The volume per atom of Ir (fcc) as a function of pressure

This section determines the pressure at which Ir (fcc) attains a volume per atom of 13.975 Å³, within 0.030 Å³, using PBE calculations carried out in SIESTA. Calculations are available at 0, 5, 10 and 15 GPa and at no other settings.

A first calculation is made at 0 GPa and returns 14.545 Å³. With the current result too high, the next step follows from the fact that pressure lowers the volume per atom. That step is 5 GPa, and its value is 14.334 Å³. A linear estimate from the last two results puts the target near 13.5 GPa. The closest setting that can be used is 15 GPa, where the result is 13.962 Å³. The target of 13.975 Å³ is thereby met within the tolerance, after three runs in all.